This search looked for a density of 8.1 g/cm³, within 0.2 g/cm³, among 10 crystals that contain oxygen. The density was computed candidate by candidate with rVV10 in the unnamed plane-wave code.

The mean atomic mass of each candidate was already known and is listed below.

```
candidate  structure  mean atomic mass (u)
CuSnO2        P4/nmm                    54
SnPb3O4         I4mm                   101
H3C8NOF2      P2_1/c                    11
MgZrGe2O5       P3m1                    38
CrMoO6        P2_1/m                    30
PbO             Pbcm                   112
SnPbO2         I-4m2                    89
MgSn3O4         P4mm                    56
TeCO             R3m                    52
NiO2          P6_3mc                    30
```

Among crystals that contain oxygen, a higher mean atomic mass had mostly gone with a higher density in earlier results. The search used this as a guide, within crystals that contain oxygen only. First, NiO2 was calculated. Its density came out as 5.0 g/cm³. Below target, so the search moved to a higher mean atomic mass: SnPbO2 (89 u) gave 7.5 g/cm³. A straight line through the last two results put the target at a mean atomic mass of about 103 u. Of the remaining candidates, SnPb3O4 came nearest (101 u) and gave 8.2 g/cm³. It matched 8.1 g/cm³ within the tolerance, which identified it as the crystal looked for. The search took three runs.